## Target volume per atom of BaCaSb4O12 (P-31m): scan over biaxial strain in the (0001) plane

The task was to find the biaxial strain in the (0001) plane at which the volume per atom of BaCaSb4O12 (P-31m) reached 14.763 Å³, within 0.020 Å³. This was answered with calculations using PBEsol in VASP. Runs were limited to -1.6, -0.8, 0, +0.8 and +1.6 %, and the answer was sought among these settings only.

Starting at 0 %, the calculation returned 14.636 Å³. The next setting followed from physics: stretching a crystal usually gives it more volume. As the value was too low, we ran +0.8 %, which gave 14.752 Å³. This met the requirement, and no further runs were made.